**Finding the biaxial strain in the (001) plane that gives LuYNi4Si4 (C2/m) a target mean nearest-neighbour distance**

I searched for the biaxial strain in the (001) plane that gives LuYNi4Si4 (C2/m) a mean nearest-neighbour distance of 2.4471 Å, accepting a deviation of 0.0005 Å. All runs used PBE with CP2K. Please keep in mind that only -1.5, -0.75, 0, +0.75 and +1.5 % can be computed. Intermediate settings are not accessible.

At 0 %, the calculation gives 2.4422 Å. Because stretching a crystal usually moves its atoms apart, and the current value is too low, the appropriate next step is +0.75 %. The run there gives 2.4459 Å. Still short of the target, though moving the right way. A run further along, at +1.5 %, gave 2.4472 Å. This meets the target within the tolerance. The search is complete after three runs.